What number of layers gives SnO (Pmn2_1) a band gap of 2.596 eV, within 0.050 eV? PBE+D3(BJ) calculations in VASP provide the answer. Calculations are available only at 1, 2, 3 and 4 layers.

The first run, at 2 layers, gives 2.012 eV. Too low, but a single run gives no direction. A second run at 3 layers gives 1.666 eV. Since the last step went the wrong way, 1 layer, on the other side, comes next and gives 2.565 eV. The result is within the tolerance, and no further run is needed.